Among 14 crystals of space group I-4, which one reaches an elastic constant C11 of 76.22 GPa within 3.00 GPa? PET-OMat-S calculations in UPET test one candidate at a time.

Earlier calculations give the mean nearest-neighbour distance of each candidate:

| candidate | mean nearest-neighbour distance (Å) |
|---|---|
| Si4Ge5Sn | 2.45 |
| LiIn2AgSe4 | 2.61 |
| GaCuHg2Se4 | 2.51 |
| LiPbBO4 | 1.65 |
| CdCuAgSiTe4 | 2.64 |
| AlGa4P5 | 2.38 |
| LiBePS4 | 2.13 |
| MgCu2GeTe4 | 2.63 |
| MgZnCd2S4 | 2.43 |
| Cd2GePbAs4 | 2.57 |
| GaCuHg2S4 | 2.39 |
| LiAlSn2P4 | 2.44 |
| GaCuHg2Te4 | 2.68 |
| ScGaCu2Se4 | 2.46 |

Earlier results for crystals of space group I-4 show that those with a larger mean nearest-neighbour distance mostly have a lower elastic constant C11. This guides the choice among the candidates.

1. Starting with CdCuAgSiTe4, the result is 57.24 GPa.
2. Since the value lies below the target, ScGaCu2Se4 is chosen next for its smaller mean nearest-neighbour distance of 2.46 Å. It yields 71.65 GPa.
3. A straight line through the last two results puts the target at a mean nearest-neighbour distance of about 2.40 Å. Of the crystals left, GaCuHg2S4 comes nearest (2.39 Å) and gives 80.44 GPa.
4. Drawing a straight line through the last two results gives a mean nearest-neighbour distance of about 2.42 Å. MgZnCd2S4, with 2.43 Å, lies nearest and yields 74.13 GPa.

The result lies within the tolerance, so this crystal is the one sought. The search took four runs.